Finding the strain along [001] under uniaxial stress at which ZnS (zinc blende) reaches a given uniaxial stress

Using PBE in VASP, we search for the strain along [001] under uniaxial stress at which the uniaxial stress of ZnS (zinc blende) lies within 0.09 GPa of 0.96 GPa. The setting cannot be varied freely here, because results can be obtained at -1.6, -0.8, +0.8 and +1.6 % and at no other values.

Our first run is made at +0.8 %, and it gives 0.46 GPa.

So far the value is too low. Since more stretching needs more tensile stress, the next setting should lie on the side that corrects this, and we therefore try +1.6 %, which gives 0.92 GPa. This falls within the tolerance, and with it the search ends after two runs in all.